The aim is to find which of 13 crystals of space group P3m1 has a volume per atom of 27.9 Å³ within 0.8 Å³. Calculations with MACE-MPA-0 in MACE treat the candidates one after the other. The candidates and their known mean atomic mass are as follows.

```
candidate   mean atomic mass (u)
TaNbCrC3                   60.31
ZnPbSeS                    95.90
NbV5C3N3                   35.47
RuRe                      143.64
AgAuPd2Ge2                110.49
NbW2Mo3C6                  68.38
YZr2Ti                     79.81
Mn2TeSe                    79.11
NiRh2Ru                    91.40
ZrTaAlC                    77.79
Hg6TeSe3S2                136.01
Ta2Ru2CN3                  77.26
ZrCdSb2                   111.79
```

Among crystals of space group P3m1, earlier results indicate that the mean atomic mass and the volume per atom mostly rise together, with a higher mean atomic mass pointing to a larger volume per atom. This guides the search. The search begins with YZr2Ti, which yields 23.6 Å³. Since the result is too low, the next candidate has a higher mean atomic mass. ZnPbSeS (95.90 u) gives 28.4 Å³. With this result inside the tolerance, the search identifies this crystal and concludes after two runs.